Finding the strain along [001] under uniaxial stress that gives BaCdBiF (P4/nmm) the wanted volume per atom

Let's find which strain along [001] under uniaxial stress brings the volume per atom of BaCdBiF (P4/nmm) to 27.22 Å³, within 0.02 Å³. The calculations use r2SCAN in the unnamed plane-wave code. Runs exist for -2, -1, 0, +1 and +2 %. Those are the only settings we can pick from.

The first run, at -2 %, gives 26.72 Å³.

The value so far is too low. We know that stretching a crystal usually gives it more volume, so the next setting should lie on the side that corrects this. That points to -1 %, which gives 26.84 Å³.

Using a straight line through the two latest runs, we'd expect the target at about +2.2 %. We run the nearest setting, +2 %, and get 27.21 Å³.

This result is within the tolerance, which ends the search.